## Searching crystals that contain oxygen for a target density

Goal: among 15 crystals that contain oxygen, one with a density of 5.4 g/cm³, within 0.2 g/cm³. Candidates run one by one with PBE+D3 in CP2K 2026.2.

The candidates, with mean atomic mass as already known:

| candidate | structure | mean atomic mass (u) |
|---|---|---|
| BaCd3O4 | Pm-3m | 67.3 |
| AsHO3 | R-3 | 24.8 |
| BiSbO4 | Cmmm | 65.8 |
| Ca2O | R-3m | 32.1 |
| ZnCd2SnO4 | P4mm | 59.1 |
| SO2 | Pmc2_1 | 21.4 |
| BAsO4 | I-4 | 25.0 |
| LuAlGaInO6 | Cm | 48.2 |
| Si3Bi2O9 | P6_3/m | 46.2 |
| SrSnO3 | cubic perovskite | 50.9 |
| CsLiSO | P3m1 | 47.0 |
| Si3GeO8 | C2 | 23.7 |
| Cu2O | Pn-3m | 47.7 |
| SnO2 | P4_2/mnm | 50.2 |
| ZnCd3O4 | C2/m | 58.3 |

The choice is guided by earlier results for crystals that contain oxygen: where the mean atomic mass is higher, the density is mostly higher.

1. ZnCd2SnO4 first: 6.4 g/cm³.
2. This is too high, so a crystal with a lower mean atomic mass is taken next: SnO2, whose mean atomic mass is 50.2 u. It gives 6.6 g/cm³.
3. The result for SnO2 goes the wrong way. Mean atomic mass does not decide everything. Search goes on. To bring the result down, Si3Bi2O9 was tried, having a lower mean atomic mass of 46.2 u. It gives 5.4 g/cm³.

This crystal lies within tolerance of the target, and the search is complete.